# Films that contain platinum screened for a target density of states near the Fermi level

The task is to find, among 11 films that contain platinum, a crystal with a density of states near the Fermi level of 0.36 states/eV per atom, within 0.04 states/eV per atom. Candidates are calculated one after another with PBEsol in the unnamed plane-wave code. The mean nearest-neighbour distance of each candidate is known from earlier calculations and is listed in the following table.

```
candidate,crystal structure,film,mean nearest-neighbour distance (Å)
PtIrSiGe(010),Pmc2_1,18.2 Å,2.418
Pt2SiGe(010),P2_1/m,7.3 Å,2.395
Au3Pd5Pt2(110),–,"10 Å, Pt at the surface",2.748
ZrPtGe2(100),Pmn2_1,4.1 Å,2.628
Sc4GaPt3(11-20),R-3m,4.6 Å,2.651
InPt3(311),Cu3Au type,7.2 Å,2.702
La3Sc2Pt10Si5Ge5(010),–,"11 Å, Sc at the surface",2.537
Fe3Co4Ni6Pt2(100),–,"11 Å, Pt at the surface",2.430
NiPtGe(100),Pmmn,7.0 Å,2.359
SrPt2Si(11-20),P6_222,4.1 Å,2.431
CoPt3(111),–,"11 Å, Co at the surface",2.657
```

The choice is guided by earlier results for films that contain platinum, which show that those with a larger mean nearest-neighbour distance mostly have a higher density of states near the Fermi level. The first candidate is ZrPtGe2(100), and its density of states near the Fermi level comes out as 0.54 states/eV per atom. Too high. We move to a smaller mean nearest-neighbour distance and take La3Sc2Pt10Si5Ge5(010), whose mean nearest-neighbour distance is 2.537 Å. The result is 0.52 states/eV per atom. This is too high, so a crystal with a smaller mean nearest-neighbour distance is chosen next: SrPt2Si(11-20), with a mean nearest-neighbour distance of 2.431 Å. It gives 0.37 states/eV per atom. This crystal is therefore the one that was sought, and the search ends here.